**SnO2 (rutile): the thickness of a film with (101) faces at which a target band gap is reached**

This page records a search for the thickness of a film with (101) faces that gives SnO2 (rutile) a band gap of 0.761 eV, within 0.006 eV. All runs were made with PBEsol in the unnamed plane-wave code. No settings other than 5.3, 8, 10.7 and 13.3 Å are accessible for the runs.

First, 8 Å is tried. This gives 0.803 eV.

The result is too high, and the direction cannot be told from a single run. At 10.7 Å, 0.773 eV is then found.

Since the last step was in the right direction but too small, 13.3 Å is calculated next, yielding 0.758 eV.

The target of 0.761 eV is reached within the tolerance. No further settings were tried.